At what strain along [0001] under uniaxial stress does the volume per atom of Cd4HgS5 (P3m1) reach 24.89 Å³, within 0.01 Å³? Calculations with PBEsol in VASP are used to answer this. Runs can be performed only at -1.6, -0.8, 0, +0.8 and +1.6 %.

At 0 %, the starting point, the result is 24.96 Å³. The last value was too high, and stretching a crystal usually gives it more volume. Accordingly, −1.6 % is tried next and yields 24.82 Å³. The straight line through the two most recent results meets the target at about −0.80 %. The nearest possible setting is −0.8 %, and it gives 24.89 Å³. That result lies within the tolerance, and the search is complete.